Searching crystals of four elements for a chosen minimum direct gap

Which of 14 crystals of four elements has a minimum direct gap of 0.78 eV, within 0.10 eV? We calculate the minimum direct gap with PBEsol in GPAW, one candidate at a time.

Previous calculations supply the volume per atom for all candidates, which the table shows.

```
candidate	structure	volume per atom (Å³)
Sr2LaNbO6	I4/m	14.9
Zn2Sn2AsP3	C2	22.9
Ga2AgAuS4	P222_1	21.2
Rb2KScF6	I4/m	18.0
Sr2Ca2SiGe	Pmn2_1	29.6
ZnAg2SnS4	I-4	22.3
LiZnPS4	I-4	20.9
MgZnSeS	R3m	22.5
AlGaSbAs	I2_12_12_1	25.7
KCSN	Pbcm	20.3
Al5InSb4As2	P3m1	27.8
Sc2Al3InN6	P31m	12.5
LaScTa2O8	P2	12.6
Sc2Ni2SnTe	R3m	18.4
```

Earlier results for crystals of four elements show that those with a larger volume per atom mostly have a smaller minimum direct gap. We use this to guide the choice.

We begin the search with Al5InSb4As2 and obtain 0.34 eV. Too low. A smaller volume per atom should help, so we try AlGaSbAs (25.7 Å³) and get 0.73 eV. That value matches the target, 0.78 eV, and the search ends after two runs.